Here we want to know what biaxial strain in the (0001) plane brings the density of GaAlAs2 (P3m1) to 4.170 g/cm³, within a tolerance of 0.010 g/cm³. Each step is a calculation with PBE using VASP 6.6.1. Before you choose, check which settings are available. The calculations exist only for 0, +1.2, +2.4 and +3.6 %.

To begin, a run at 0 % yields 4.330 g/cm³. So far the value is too high. Since stretching a crystal usually lowers its density, the next setting should lie on the side this points to, so we try +1.2 %. It gives 4.248 g/cm³. From the last two runs, a linear estimate puts the target at roughly +2.3 %. We take +2.4 %, the nearest available setting, and obtain 4.167 g/cm³. This result is close enough to the target of 4.170 g/cm³, and the search stops here after three runs.